## Finding the pressure that gives H6C14SN2OF2 (P-1) a chosen lattice parameter a

The question is at which pressure the lattice parameter a of H6C14SN2OF2 (P-1) reaches 6.54 Å, within 0.03 Å. We answer it with PET-MAD-S 1.6+D3(BJ) calculations in UPET. Each run must use one of the settings 0, 1, 2, 3 and 4 GPa. Other settings are not available.

We start at 0 GPa and obtain 7.05 Å.

Known from physics: pressure usually shortens the lattice parameters. With the current value too high, the search moves to 2 GPa and obtains 6.67 Å.

A straight line through the last two runs reaches the target at about 2.7 GPa. The nearest available setting is 3 GPa, which gives 6.54 Å.

With this, the target of 6.54 Å is met within the tolerance, and the search stops.